**Search over share of S replaced by Te for a target lattice parameter b of Cd3SeS2 (Cm)**

The aim was to find the share of S replaced by Te at which the lattice parameter b of Cd3SeS2 (Cm) reached 4.34 Å, within 0.02 Å. Each run was an r2SCAN calculation in the unnamed plane-wave code. No runs were possible at settings other than 0, 25, 50, 75 and 100 %.

The first calculation was done at 25 % and gave 4.31 Å.

The value fell short of the target, and one run alone gave no direction. A run at 50 % followed and gave 4.39 Å.

Between the adjacent settings 25 % and 50 %, the result passed through 4.34 Å without either value landing within the tolerance. The recorded best was 25 %, with 4.31 Å. On a straight line between the two results, the target would be reached at about 34 %.